The task was to find which of 17 crystals that contain oxygen had a minimum direct gap of 2.86 eV, within 0.20 eV. The minimum direct gap was calculated with PBE0@PBE in GPAW 26.7.0 for one candidate at a time. Structural relaxation had been carried out earlier with PBEsol, and the relaxed structures were used as given.

The following table lists the mean atomic mass, already known for each candidate.

\begin{tabular}{lrr}
\hline
candidate & structure & mean atomic mass (u) \\
\hline
Bi2SeCl2O & P-4m2 & 97.31 \\
Li2ZrTeO6 & R3 & 32.87 \\
Sr2CdTeO6 & C2/m & 51.12 \\
Si3GeO8 & C2/m & 23.74 \\
WSb2O6 & Aea2 & 58.15 \\
K6BiSbO8 & P2 & 43.33 \\
LiTaO3 & R-3c & 47.18 \\
CaHf2PbO6 & P4mm & 70.03 \\
Li8SiO6 & P6\_3cm & 11.97 \\
ZrSiO4 & I-4m2 & 30.55 \\
GaBO3 & R-3c & 25.71 \\
Hf3GeO8 & C2/m & 61.34 \\
MgZnAl4O8 & F-43m & 23.26 \\
Rb3TaNb2O9 & Cm & 51.14 \\
CdPO3 & R3 & 38.28 \\
ZrAl2PbO6 & P4/mmm & 44.84 \\
HfGeO4 & P-42\_1m & 52.52 \\
\hline
\end{tabular}

Previous results for crystals that contain oxygen pointed to a smaller minimum direct gap in those with a higher mean atomic mass, and this served as the guide for the search.

The first candidate was Si3GeO8, whose minimum direct gap came out at 6.78 eV. The result was above the target, and we moved to a higher mean atomic mass with CaHf2PbO6 (70.03 u), which gave 5.78 eV. Since the value was too high, the next candidate had a higher mean atomic mass. This was Bi2SeCl2O, with a mean atomic mass of 97.31 u, and it gave 2.86 eV. This crystal met the requirement, and no further candidates were checked.